Which of 14 crystals that contain zirconium has a density of states near the Fermi level of 0.20 states/eV per atom, within 0.03 states/eV per atom? The candidates were calculated one at a time with PBEsol in Quantum ESPRESSO to answer this.

For each candidate, the volume per atom is already known from previous calculations and is shown below.

| candidate | structure | volume per atom (Å³) |
|---|---|---|
| Zr3Mo2N5 | R-3m | 10.937 |
| ZrHf2WN4 | P3m1 | 11.072 |
| ZrH2 | I4/mmm | 8.912 |
| ZrHf3N4 | Pmmm | 11.479 |
| ZrTa3C4 | Pm-3m | 11.297 |
| Zr2TiN | P6_3/mmc | 16.338 |
| ZrAs | P6_3/mmc | 19.902 |
| ZrN | WC type | 12.059 |
| ZrHfAlN3 | I4mm | 10.727 |
| Zr2NbN3 | P-3m1 | 11.321 |
| Zr3Nb3SnSb | R3 | 19.720 |
| Zr2HfN3 | Immm | 11.650 |
| ZrTi2WC4 | R-3m | 10.639 |
| Zr3Hf2N5 | R-3m | 11.626 |

For crystals that contain zirconium, previous results indicate that the density of states near the Fermi level is mostly higher when the volume per atom is larger, and the search made use of this.

For ZrN, the first candidate, the calculated density of states near the Fermi level is 0.74 states/eV per atom. Being too high, the result leads to ZrH2, a candidate with a smaller volume per atom of 8.912 Å³. Its calculation gives 0.19 states/eV per atom. This is the crystal the search was looking for, so no further candidates were examined.